Mean nearest-neighbour distance of WS2 (single layer) as a function of biaxial strain in its plane

At which biaxial strain in its plane does WS2 (single layer) reach a mean nearest-neighbour distance of 2.3990 Å, to within 0.0010 Å? This is settled by PBEsol calculations run in GPAW. Available settings for the runs: -2, -1, 0, +1 and +2 %, and no others.

At −1 %, the first calculation returns 2.3937 Å. Because stretching a crystal usually moves its atoms apart, a value that is too low means stepping toward 0 %. Result: 2.3997 Å. Close enough to 2.3990 Å. Done after two runs. By interpolation, the setting for exactly 2.3990 Å is about −0.12 %.